Finding the pressure that gives ZnCO3 (R-3c) the wanted band gap

I searched for the pressure that gave ZnCO3 (R-3c) a band gap of 3.70 eV within 0.01 eV, calculating each setting with PBEsol in Quantum ESPRESSO. The calculations could only be run at 0, 2.5, 5 and 10 GPa.

The starting point was 5 GPa, and the run there gave 3.73 eV. This was too high. With only one result I could not tell which way to move, so the second run was at 0 GPa, giving 3.65 eV. Drawing a straight line through the last two results put the target at roughly 3.1 GPa, so I ran the closest available setting, 2.5 GPa. It gave 3.70 eV. That matched the target of 3.70 eV within the tolerance, so I stopped.